## The biaxial strain in the (0001) plane at which Al4GaAs4P (R3m) reaches the wanted in-plane stress

You wanted to know what biaxial strain in the (0001) plane brings the in-plane stress of Al4GaAs4P (R3m) to 3.57 GPa, give or take 0.40 GPa. I ran r2SCAN calculations in the unnamed code to find out. Bear in mind that the only settings available for runs are -2, -1, +1 and +2 %.

The first run, at -2 %, gave -3.81 GPa. So far the value had come out too low. As more stretching needs more tensile stress, the sensible next step was +1 %, and that run gave 1.73 GPa. Going by a straight line through the two most recent runs, the target should lie near +2.0 %. I used the nearest available setting, +2 %, which gave 3.33 GPa. That falls within the tolerance, so no further runs were needed.